## Finding a set surface energy among films with (11-20) faces

Which of 10 films with (11-20) faces has a surface energy of 1.477 J/m², within 0.080 J/m²? Runs with PBE in GPAW 26.7.0 test one candidate at a time.

For each candidate, earlier calculations provide the mean nearest-neighbour distance. These values are listed below.

| candidate | crystal structure | film | mean nearest-neighbour distance (Å) |
|---|---|---|---|
| MgB2(11-20) | P6/mmm | 7.7 Å | 1.929 |
| CaGe2(11-20) | CdI2 type | 6.1 Å | 2.780 |
| LuF3(11-20) | P-3m1 | 7.7 Å | 2.160 |
| HfSi(11-20) | NiAs type | 3.7 Å | 2.634 |
| NaCoO2(11-20) | P6_3/mmc | 7.3 Å | 1.973 |
| PbClF(11-20) | P6_3/mmc | 4.3 Å | 2.469 |
| GaAlSb2(11-20) | R3m | 4.4 Å | 2.639 |
| MnB2(11-20) | P6/mmm | 7.5 Å | 1.876 |
| Na3BrCl2(11-20) | P-6m2 | 4.0 Å | 2.670 |
| K4ZnP2(11-20) | R-3m | 8.5 Å | 2.779 |

Earlier data on films with (11-20) faces: mean nearest-neighbour distance and surface energy mostly move in opposite directions. So a larger mean nearest-neighbour distance points to a lower surface energy. This guides the selection.

Run 1 is for MnB2(11-20). It gives 2.247 J/m². Too high. So the next candidate has a larger mean nearest-neighbour distance. This is LuF3(11-20), at 2.160 Å. Result: 0.379 J/m². A straight line through the last two results puts the target at a mean nearest-neighbour distance of about 1.993 Å. Closest among those left is NaCoO2(11-20) (1.973 Å), which gives 1.494 J/m². It matches 1.477 J/m² within the tolerance. The search ends with this crystal.